The target was an effective hole mass of 3.266 mₑ for MgV2O6 (C2/m), within 0.030 mₑ, reached by varying the strain along [100] under uniaxial stress. The calculations used PBEsol in Quantum ESPRESSO. Runs were possible only at -1.6, -0.8, 0, +0.8 and +1.6 %.

A first calculation at -1.6 % returned 4.031 mₑ. The search opened at an extreme setting. The value there exceeded the target, so the next run moved inward to 0 %, which yielded 3.430 mₑ. A straight line through the two latest runs gave about +0.44 % for the target, so the next run was at +0.8 %, the closest available. It gave 3.268 mₑ. As this lay within the tolerance, the search stopped here, having used three runs.